At which biaxial strain in its plane does the ionisation energy of HfTiSe2S2 (single layer) reach 5.807 eV, within 0.020 eV? We answer this with r2SCAN calculations in VASP. Our calculations admit no settings other than -1.6, -0.8, 0, +0.8 and +1.6 %.

The search opens with a run at +0.8 %. It yields 5.983 eV. The result lies above the target. Since a single run does not show the direction, we try -0.8 % next and obtain 5.812 eV. This lies within the tolerance, and the search ends after two runs.